The aim is to find, among 12 crystals that contain scandium, a crystal whose transverse speed of sound is within 0.1 km/s of 2.4 km/s. Each candidate is calculated in turn with PET-OMAD-S in UPET. Known values of mean atomic mass for the candidates are given below.

| candidate | mean atomic mass (u) |
|---|---|
| Sc3TlB (Pm-3m) | 70.0 |
| ScGa3In2N6 (P3m1) | 47.3 |
| Y2Sc2GaN5 (I4/mmm) | 40.7 |
| Sc4AlInN6 (Pmmm) | 33.8 |
| Sc2GaN3 (I4/mmm) | 33.6 |
| Sc3ZrN4 (Pm-3m) | 35.3 |
| Sc3BiN4 (C2/m) | 50.0 |
| ScBe5 (P6/mmm) | 15.0 |
| ScAlInN3 (Cm) | 38.1 |
| ScCd (CsCl type) | 78.7 |
| KScO2 (R-3m) | 29.0 |
| LuSc3Au4Sn4 (P-43m) | 131.0 |

The choice uses the trend found earlier for crystals that contain scandium: a higher mean atomic mass mostly comes with a lower transverse speed of sound.

The first candidate, Sc3ZrN4, gives 5.8 km/s.

The value exceeds the target, so LuSc3Au4Sn4, with a higher mean atomic mass of 131.0 u, comes next and gives 2.1 km/s.

A lower mean atomic mass should raise the result, so Sc3TlB (70.0 u) is calculated next, giving 2.9 km/s.

This is too high, so a crystal with a higher mean atomic mass follows: ScCd (78.7 u), which gives 2.2 km/s.

The search ended with no match. The guiding rule and the results so far place the mean atomic mass of the wanted crystal between 70.0 u and 78.7 u. No untried candidate lies in this interval. Closest result: ScCd, with 2.2 km/s.